### Adjusting biaxial strain in the (001) plane to set the volume per atom of Si7Sn2C (Cm)

The question was at which biaxial strain in the (001) plane the volume per atom of Si7Sn2C (Cm) reached 20.51 Å³, within 0.06 Å³. It was answered with GFN1-xTB calculations in tblite. Runs were available for -2.4, -1.2, 0, +1.2 and +2.4 %, and only for these.

The run at 0 % came first and yielded 20.64 Å³. The result up to this point was too high, and stretching a crystal usually gives it more volume. The search accordingly moved to -2.4 %, where the value was 20.04 Å³. The runs at -2.4 % and 0 % fell on opposite sides of the target. A run at -1.2 %, in between, gave 20.32 Å³. No setting met the tolerance. The target of 20.51 Å³ lay between the results for the neighbouring settings -1.2 % and 0 %, but neither was close enough. The closest was 0 %, with 20.64 Å³, and a straight line between the two results reached the target at about -0.5 %.